Target: birefringence of -0.0771 for SrCu2O2 (I4_1/amd), within 0.0020. Setting to vary: strain along [001] under uniaxial stress. Calculations with r2SCAN in the unnamed code. Settings are limited to -2, -1, 0, +1 and +2 %. Other values cannot be run.

First calculation at 0 % gives -0.0676. Over the target. A second setting is needed, +2 %. Result is -0.0874. A line through the last two points hits the target near +1.0 %. Closest option is +1 %. Got -0.0776. That is within the tolerance. We stop here.